Runs with PBEsol in GPAW are used to find the strain along [110] under uniaxial stress that brings the minimum direct gap of SiC (zinc blende) to 4.26 eV, within 0.02 eV. Calculations are available only at 0, +0.8, +1.6 and +2.4 %.

A first run at 0 % yields 4.44 eV. At the first setting, which lies at one end of those available, the value is too high. It follows that the next candidate is +1.6 %. This run gives 4.31 eV. A straight line through the last two runs reaches the target at about +2.22 %. The nearest available setting, +2.4 %, gives 4.23 eV. The target of 4.26 eV falls between the results for the adjacent settings +1.6 % and +2.4 %, and neither is within the tolerance. Interpolation gives about +2.10 %. Of the settings available, +2.4 % is closest, with 4.23 eV.

The table below lists all runs in the order in which they were made.

```
strain (%)  minimum direct gap (eV)
0                              4.44
1.6                            4.31
2.4                            4.23
```